# Screening crystals of space group P3m1 by elastic constant C12

We look for a crystal with an elastic constant C12 of 95.8 GPa, within 3.0 GPa. There are 13 crystals of space group P3m1 to choose from. Each candidate is calculated on its own, with MACE-MPA-0 in MACE.

Here is the volume per atom for each candidate, taken from earlier calculations.

```
candidate      volume per atom (Å³)
HfTa2NbCo6Ge2                  13.4
Co2Au4Pd3Sb3                   20.2
InCuAg                         17.6
Zn5CdO6                        13.1
InNi3CuAg                      13.8
In6AsP5                        27.2
Si4GeSn                        23.2
MnSnPN                         16.8
AlInBiAs                       30.8
FeCoPd                         13.1
AlIn5PN5                       16.5
Ca4AlGa3Si4H4                  17.0
Al3NiCu                        14.2
```

For crystals of space group P3m1, earlier results show that a larger volume per atom mostly goes with a lower elastic constant C12. We use this to pick the next candidate.

First we calculate Ca4AlGa3Si4H4. Its elastic constant C12 is 46.9 GPa.

The result is too low. Next comes a crystal with a smaller volume per atom. We take Zn5CdO6 (13.1 Å³) and get 95.1 GPa.

This is the crystal we were looking for.